The aim of this search is to find the biaxial strain in the (001) plane at which the strain normal to the plane of BaCaTi2O6 (P4mm) reaches 8.007 %, within 0.600 %. Each run is a PBE calculation in Quantum ESPRESSO. The set of settings for which runs can be carried out is fixed to -2, -1, +1 and +2 %.

A first run is made at +1 %. It gives -2.644 %. The current result is too low. Since a crystal that is stretched in a plane usually gets thinner across it, the next setting is chosen on the side that corrects this, which is -1 %. It gives 3.897 %.

The last two results define a straight line that reaches the target at about -2.3 %. Since the closest setting available is -2 %, the next run uses it and gives 8.008 %. The search is complete after three runs, because this value is within the tolerance.